**A search of crystals of space group Pmmm for a chosen density**

A density of 5.7 g/cm³, within 0.4 g/cm³, is sought among 15 crystals of space group Pmmm. The density of each candidate is obtained separately from a PBE calculation in SIESTA 5.4.2.

What is known beforehand is the mean atomic mass of each candidate, as given below.

| candidate | mean atomic mass (u) |
|---|---|
| CaFeSO | 36.0 |
| FePd2Pt | 115.9 |
| Zr3HfSi4 | 70.6 |
| MnNi4Pd2Pt | 87.2 |
| LiLaGeP2 | 56.1 |
| LiLaSnP2 | 65.3 |
| CoNiPdPt | 104.8 |
| NbIr2WO8 | 65.8 |
| Mn2Ni4PdPt | 80.8 |
| LiLaPbP2 | 83.0 |
| Ta2AlIr | 145.3 |
| Al7Co4Pt | 51.6 |
| Al6Cu5Pt | 56.2 |
| NiPdPtRu | 115.3 |
| Ti2TaCoSi4 | 56.0 |

Earlier results for crystals of space group Pmmm show that those with a higher mean atomic mass mostly have a higher density, and this guides the choice of candidates. The crystal NiPdPtRu comes first, and its density turns out to be 13.7 g/cm³. Since the result lies above the target, the next candidate should have a lower mean atomic mass. The crystal Al7Co4Pt, with 51.6 u, gives 5.6 g/cm³. This meets the target of 5.7 g/cm³ within the tolerance, so this crystal is the match, after two runs.